### Finding the biaxial strain in the (10-10) plane that gives Ag5Ge2 (R-3m) the wanted density

This search concerns Ag5Ge2 (R-3m). We want the biaxial strain in the (10-10) plane at which its density is 9.071 g/cm³, within 0.006 g/cm³. All runs use PBEsol in VASP 6.6.1. Pick the setting from this list: -1, -0.5, 0, +0.5 and +1 %. Other values cannot be run.

The search starts at 0 %, with a result of 9.116 g/cm³. With +0.5 % we get 9.089 g/cm³. We chose this setting because the last value was too high and stretching a crystal usually lowers its density. From the last two runs, a straight line points to about +0.83 %. We use +1 %, the nearest available setting. The result is 9.057 g/cm³. No setting meets the tolerance. The neighbouring settings +0.5 % and +1 % give results on either side of 9.071 g/cm³. The better of the two is +1 %, at 9.057 g/cm³. Linear interpolation puts the target near +0.78 %.